Which of 15 crystals of space group C2/m reaches a formation energy of -0.7577 eV/atom, within 0.1000 eV/atom? To answer this, I computed the formation energy of one candidate at a time with PBEsol in Quantum ESPRESSO. The candidates and their known mean atomic masses are shown in the table below.

| candidate | mean atomic mass (u) |
|---|---|
| BaHgPb | 182 |
| Nb3Mo4 | 95 |
| LiAsSe2 | 60 |
| Ni7RuSi4 | 52 |
| Mg6Te4SeS | 64 |
| SrCaPd4As4 | 85 |
| Al5GaN6 | 24 |
| Ba2MoSnP4O16 | 36 |
| AlGaO3 | 29 |
| Ca2Mn3O8 | 29 |
| V3Ni8Mo | 60 |
| SnPb2O6 | 70 |
| AlIn4N5 | 56 |
| Mg5ZnO6 | 24 |
| Ge3Sn2Te5 | 109 |

The choice of candidates was guided by earlier results for crystals of space group C2/m, in which a higher mean atomic mass was mostly accompanied by a higher formation energy.

I began with Ge3Sn2Te5 and found a formation energy of -0.1539 eV/atom.

This is too high, so I turned to a crystal with a lower mean atomic mass: SrCaPd4As4, whose mean atomic mass is 85 u. It gave -0.7646 eV/atom.

This agrees with -0.7577 eV/atom within the tolerance, so no further candidates needed to be examined.